**Which share of Fe replaced by Pd gives Fe (bcc) the wanted maximum atomic spin moment**

I looked for the share of Fe replaced by Pd at which the maximum atomic spin moment of Fe (bcc) comes to 2.90 μB, within 0.01 μB, using r2SCAN in VASP. The available settings for runs are 0, 3.12, 6.25 and 12.5 %, and no others.

I started at 0 %, which gives 2.72 μB.

With the first run at the limit of the range giving a value that was too low, every remaining setting lies on one side of it. Next in line was 3.12 %, which gave 2.81 μB.

A linear estimate through the last two runs gives about 6.2 %. 6.25 % is the nearest setting there, with 2.82 μB.

Right direction, too short a step. Going further, to 12.5 %, gives 2.90 μB.

That is close enough to 2.90 μB, so no further runs are needed.

The table lists every run from the steps above, in order.

```json
[
  {"share replaced (%)": 0, "max. spin moment of an atom (μB)": 2.72},
  {"share replaced (%)": 3.12, "max. spin moment of an atom (μB)": 2.81},
  {"share replaced (%)": 6.25, "max. spin moment of an atom (μB)": 2.82},
  {"share replaced (%)": 12.5, "max. spin moment of an atom (μB)": 2.90}
]
```